Below, the biaxial strain in the (11-20) plane is varied for GaP (R-3m) until its volume per atom lies within 0.1 Å³ of 19.8 Å³. The calculations were done in the unnamed code with PBEsol. Results can be looked up for the settings -1, 0, +1 and +2 %, but not for any intermediate setting.

The search begins with a run at 0 %. The result is 20.2 Å³.

We know that stretching a crystal usually gives it more volume. With the value too high, the next run uses -1 % and gives 19.9 Å³. This meets the target within the tolerance. In total the search took two runs.